## A computational search of crystals of space group Pnma for a specified Grüneisen parameter

Among 16 crystals of space group Pnma, the aim is a Grüneisen parameter of 1.981 (tolerance 0.030). Candidates are calculated one by one using PBEsol in VASP.

For each candidate, the bulk modulus is known from earlier calculations and is listed below.

| candidate | bulk modulus (GPa) |
|---|---|
| CaF2 | 80 |
| BaBr2 | 28 |
| LuPtSi | 155 |
| BaCl2 | 33 |
| TaPdSi | 224 |
| SrH2 | 41 |
| Mg2Ge | 55 |
| TiCu | 134 |
| LaSi | 74 |
| ZrPdSi | 177 |
| Sr2Si | 31 |
| ZrNiSi | 176 |
| ZrPtSi | 200 |
| PbCl2 | 29 |
| HfPtSi | 210 |
| Sr2Ge | 30 |

Guided by earlier results for crystals of space group Pnma, in which the Grüneisen parameter is mostly larger where the bulk modulus is higher, the search proceeds accordingly.

The first candidate is Mg2Ge, with a Grüneisen parameter of 1.693.

Since the value lies below the target, we choose TiCu, a crystal with a higher bulk modulus (134 GPa). It returns 1.697.

Too low: the next candidate needs a higher bulk modulus. ZrPtSi, at 200 GPa, yields 1.938.

Drawing a straight line through the last two results suggests a bulk modulus near 212 GPa. The nearest remaining candidate is HfPtSi (210 GPa), giving 2.002.

This crystal meets the target of 1.981 within the tolerance, so the search stops here.